The question here is at which shear strain between [001] and [110] the effective hole mass of Li4Br3Cl (Pm-3m) reaches 0.900 mₑ, within 0.008 mₑ, and we answer it with PBEsol calculations in VASP. We're limited here, because the only settings available for a run are 0, +1.12, +2.25 and +3.38 %.

Beginning at 0 %, the result is 1.075 mₑ. The first run lay at the limit of the available settings, and its value is too high. Of the settings left, +2.25 % is taken next. The result is 0.898 mₑ.

That result is within the tolerance, and the search ends. Interpolated between the runs, the setting for exactly 0.900 mₑ would be about +2.22 %.